## Screening crystals of space group P3m1 for a set value of maximum zone-centre phonon frequency without LO shift

The search concerns 9 crystals of space group P3m1. The aim is to find one with a maximum zone-centre phonon frequency without LO shift of 639.90 cm⁻¹ ± 10.00 cm⁻¹, calculating the candidates one at a time with PET-OMat-S in UPET. The table lists the mean nearest-neighbour distance of each candidate, taken from earlier calculations.

| candidate | mean nearest-neighbour distance (Å) |
|---|---|
| Zn2Be2Te2SeS | 2.395 |
| Nb3WMo2C3 | 2.156 |
| ZnBePbSe3 | 2.446 |
| SiSnP2 | 2.351 |
| AlPtIr | 2.548 |
| Si5PbC6 | 1.912 |
| Sc4InBP6 | 2.434 |
| Co2NiIr | 2.493 |
| Ni5Pt3Si4 | 2.358 |

Among crystals of space group P3m1, a larger mean nearest-neighbour distance has mostly gone with a lower maximum zone-centre phonon frequency without LO shift in earlier results. The choice of candidates follows this.

The first candidate is AlPtIr. Its maximum zone-centre phonon frequency without LO shift comes out as 403.38 cm⁻¹.

To raise the value, a candidate with a smaller mean nearest-neighbour distance is taken: SiSnP2, at 2.351 Å. The result is 490.59 cm⁻¹.

The result falls short of the target. The next candidate should have a smaller mean nearest-neighbour distance, and Nb3WMo2C3, at 2.156 Å, is chosen. It yields 639.00 cm⁻¹.

The target is reached with Nb3WMo2C3, at 639.00 cm⁻¹, after three runs.